Screening of crystals of four elements for a target minimum direct gap

Which of 15 crystals of four elements has a minimum direct gap of 2.66 eV, within 0.10 eV? Candidates are calculated one after another with LDA, run in VASP.

Known volume per atom of the candidates, from previous calculations:

```
candidate,structure,volume per atom (Å³)
Sr2ZrHfO6,Amm2,13.7
YInAsN,P3m1,21.8
Sr2CaTi3O9,Cmmm,11.4
AgBiAsCl,R3m,23.3
ScTaSi2O8,I-4m2,10.2
TaVCdO6,P-1,12.2
Y6ScInN8,C2/m,13.4
HfSiSnO6,P2,19.6
La2HfPbO6,P2_1/c,14.9
Ba2ZrHfO6,Fm-3m,14.2
Al5Sb2As2P,R3m,24.4
Al2Ga2InAs5,Imm2,23.3
Al5SbAs2P2,I-4m2,22.6
BeCd3Hg3S7,R3m,22.9
K2LiBiCl6,P4/mmm,28.0
```

Previous results for crystals of four elements indicate that a larger volume per atom mostly comes with a smaller minimum direct gap. Candidates were chosen with this in mind.

Al5Sb2As2P is calculated first. Its minimum direct gap comes out as 0.53 eV. To bring the result up, Ba2ZrHfO6 is calculated next, with a smaller volume per atom of 14.2 Å³. It gives 3.27 eV. A straight line through the last two results puts the target at a volume per atom of about 16.5 Å³. Of those left, La2HfPbO6 comes nearest (14.9 Å³) and gives 2.66 eV. The crystal sought has been found.